Here is the question. At which strain along [1-100] under uniaxial stress does the band gap of Ga3InS4 (P3m1) reach 1.094 eV, within 0.020 eV? We answer it with PBE+D3(BJ) calculations in GPAW. The catch is that runs exist for -3, -1.5, 0, +1.5 and +3 % and for nothing in between.

Start with 0 %. The value comes out at 1.209 eV.

The value is above the target. We do not yet know the direction, so the next run is at -3 %. That gives 1.345 eV.

The last two runs define a straight line. That line reaches the target around +2.5 %. So we go to +3 %, which gives 0.944 eV.

We have bracketed it. The target falls between 0 % and +3 %. The next run is at +1.5 %, giving 1.081 eV.

That result falls inside the tolerance. The search ends here, with four runs in total.